The question is at which pressure the change in volume per atom of W2MoSi6 (C222) reaches -4.524 %, within 0.200 %. I answered it with calculations using MACE-MPA-0 in MACE 0.3.16. Runs were only possible at 4, 8, 12 and 16 GPa, so the answer is limited to those points.

The first run, at 4 GPa, gives -1.270 %. With the first run at the end of the range already too high, the search could only move one way. Running 12 GPa gave -3.568 %. Linearly, the last two runs point to about 15.3 GPa. I used 16 GPa, the nearest setting, and got -4.621 %. That matches -4.524 % within tolerance, so the search is done.

The full list of runs, kept in the order they were carried out, is below.

| pressure (GPa) | change in volume (%) |
|---|---|
| 4 | -1.270 |
| 12 | -3.568 |
| 16 | -4.621 |